**Finding the pressure that brings H2C6S2I2O (P-1) to a chosen lattice parameter c**

We look for the pressure that brings the lattice parameter c of H2C6S2I2O (P-1) to 9.40 Å, within 0.03 Å, using rVV10 calculations in the unnamed plane-wave code. Each candidate setting must come from this list: 0, 2, 4 and 8 GPa.

The first run, at 2 GPa, gives 9.54 Å. The value so far is too high. Since pressure usually shortens the lattice parameters, the next run moves to 8 GPa, which gives 9.24 Å. Drawing a straight line through the two latest points puts the target near 4.8 GPa. At 4 GPa, the nearest setting we can use, the value is 9.41 Å. This result lies close enough to the target of 9.40 Å, and the search ends after three runs.

The table below lists every run described above, in the order we carried them out.

| pressure (GPa) | c (Å) |
|---|---|
| 2 | 9.54 |
| 8 | 9.24 |
| 4 | 9.41 |